For CoSnO3 (R-3), the strain along [0001] under uniaxial stress is sought at which the density equals 6.65 g/cm³ within 0.01 g/cm³. All runs use HSE06 in VASP 6.6.1. Runs exist for -3, -2, -1 and 0 % only.

A first calculation at 0 % returns 6.58 g/cm³. It is known that stretching a crystal usually lowers its density. With the current value too low, the next run uses -1 % and yields 6.61 g/cm³. On a straight line through the previous two results the target falls at about -2.3 %. Running at -2 %, the nearest setting, gives 6.65 g/cm³. That result meets the target of 6.65 g/cm³ within the tolerance, so no further runs are needed.